I looked for the biaxial strain in the (110) plane at which In2AsP (P-4m2) has a mean nearest-neighbour distance of 2.5838 Å, within 0.0010 Å. The runs used PET-OMAD-S in UPET 0.3.1. Keep in mind that the settings are limited to -1, 0, +1 and +2 %.

First I tried +2 %. The result was 2.5913 Å. We are too high at this point. It is known that stretching a crystal usually moves its atoms apart. That points to +1 %, which gives 2.5835 Å. This lies within the tolerance of the target. The search took two runs.